# Tuning the band gap of Si3Ge3N8 (Pm) through the biaxial strain in the (100) plane

Using HSE06@PBE in GPAW, we seek the biaxial strain in the (100) plane for which the band gap of Si3Ge3N8 (Pm) comes to 4.089 eV, allowing a tolerance of 0.030 eV. All structures had previously been relaxed with PBE, a different method from the one used for the properties. Runs were possible at 0, +1, +2 and +3 % and at no other settings, which limits the question to these points.

We begin at +3 %, which yields 3.869 eV. With the first run at a limit of the range and its value too low, the search could move in one direction only. It turned next to +2 %, and the result was 4.078 eV. This lies within the tolerance, so the search ends here.